## Which of the crystals that contain aluminium has the wanted maximum zone-centre phonon frequency without LO shift

This entry searches 8 crystals that contain aluminium for one with a maximum zone-centre phonon frequency without LO shift of 323.40 cm⁻¹, within 3.00 cm⁻¹. Each candidate is calculated in turn with GFN1-xTB in tblite.

Here are the candidates together with their bulk modulus, as found in earlier calculations.

| candidate | bulk modulus (GPa) |
|---|---|
| Al2InAuP4 (Pmm2) | 74.14 |
| Al2Ga2SbP3 (Pm) | 68.79 |
| Al2AsP (Pm) | 68.87 |
| AlGa2AsP2 (I-4m2) | 65.26 |
| Al2GaAsP2 (I-4m2) | 68.33 |
| AlGa2As3 (Imm2) | 58.70 |
| AlGa5As6 (Pm) | 50.75 |
| Al3In2P5 (R3m) | 68.59 |

The choice here is guided by earlier results for crystals that contain aluminium, where a higher bulk modulus has mostly come with a higher maximum zone-centre phonon frequency without LO shift.

1. The first crystal calculated is AlGa2AsP2. Its maximum zone-centre phonon frequency without LO shift is 370.31 cm⁻¹.
2. That is too high, so the next candidate has a lower bulk modulus: AlGa2As3, with 58.70 GPa. It gives 325.02 cm⁻¹.

The result falls within the tolerance, so this crystal is the answer and no more candidates need checking.